The band gap of LiAlO2 (R-3m) should come to 8.9 eV (tolerance 0.1 eV). The biaxial strain in the (0001) plane is varied, and each setting is calculated with HSE06 in the unnamed code. Relaxation of the structures was done separately, with PBEsol, before the runs listed here. We can set up runs at -2.4, -1.2, 0, +1.2 and +2.4 % and at no other setting.

First run at +1.2 %: 8.0 eV.

The value is below the target. To learn the direction, -1.2 % is tried next and gives 8.7 eV.

Drawing a straight line through the two latest results points to roughly -1.9 %. At -2.4 %, the nearest setting, the value is 8.9 eV.

Close enough to 8.9 eV. Stopped after three runs.